### Matching a wanted band gap within crystals of three elements

PW91 calculations in FLEUR MaX-R8.1, one candidate at a time, seek a band gap of 2.481 eV (within 0.100 eV) among 9 crystals of three elements. Before these calculations, each structure was relaxed with PBE. The candidates, with their known mean atomic mass:

<table>
<tr><th>candidate</th><th>mean atomic mass (u)</th></tr>
<tr><td>GaAgTe2 (I-42d)</td><td>108.20</td></tr>
<tr><td>TiWSi2 (P-6m2)</td><td>71.97</td></tr>
<tr><td>SrSnO3 (Imma)</td><td>50.87</td></tr>
<tr><td>HfNiPb5 (P4/mmm)</td><td>181.88</td></tr>
<tr><td>TaCrN2 (Pmm2)</td><td>65.24</td></tr>
<tr><td>Li4TiS4 (I-42m)</td><td>22.65</td></tr>
<tr><td>Sc5Ga2N7 (R-3m)</td><td>33.02</td></tr>
<tr><td>Mn3Co3Ge2 (Amm2)</td><td>60.86</td></tr>
<tr><td>LiTlF4 (R-3m)</td><td>47.89</td></tr>
</table>

Earlier results for crystals of three elements show that a higher mean atomic mass mostly goes with a smaller band gap. This guides the choice among the candidates.

The first candidate is Sc5Ga2N7, with a band gap of 0.645 eV. To bring the value up, Li4TiS4 with a lower mean atomic mass (22.65 u) is calculated next: 2.436 eV. With the result inside the tolerance of the target, this crystal is the one sought. The search took two runs.